Among 13 crystals that contain oxygen, we seek one whose minimum direct gap is 5.0 eV, to within 0.2 eV. Runs in GPAW 26.7.0 with HSE06@PBE give the minimum direct gap candidate by candidate. Structure relaxation precedes these calculations and uses PBE. The mean atomic mass of every candidate is already known:

```
candidate            mean atomic mass (u)
AgBO2 (I-42d)                          38
Ba2WO5 (Pnma)                          67
BaSrTeO (P4/mmm)                       92
GaPO4 (C222_1)                         27
Na2BiSbO4 (C2)                         55
LiNb2HO6 (R3)                          29
NaLaPb2O6 (I-42m)                      67
NaNbO3 (P4/mbm)                        33
ZrHfSi2O8 (I-4)                        38
Zn2In2O5 (P6_3/mmc)                    49
SnSiO4 (F-43m)                         35
Ca2Bi2O5 (P2_1/c)                      64
K2TaNbO6 (Pmm2)                        45
```

In crystals that contain oxygen, a higher mean atomic mass usually comes with a smaller minimum direct gap, according to earlier results. The search relies on this.

The first candidate is Ba2WO5, with a minimum direct gap of 4.5 eV. The value is too low. Next comes Ca2Bi2O5, with a lower mean atomic mass of 64 u, and it gives 3.0 eV. For Ca2Bi2O5, the value moves the wrong way. The mean atomic mass alone does not settle the outcome. Since the value is too low, we choose AgBO2, whose mean atomic mass is lower at 38 u. Its result is 3.2 eV. That is too low, so the next candidate has a lower mean atomic mass: GaPO4, at 27 u. It gives 6.3 eV. A straight line through the last two results puts the target at a mean atomic mass of about 32 u. Of the remaining candidates, NaNbO3 comes closest (33 u) and gives 3.8 eV. The linear estimate from the last two results is a mean atomic mass of about 30 u. The nearest remaining candidate is LiNb2HO6, at 29 u, which gives 5.1 eV. This crystal meets the target of 5.0 eV. The search ends after six runs.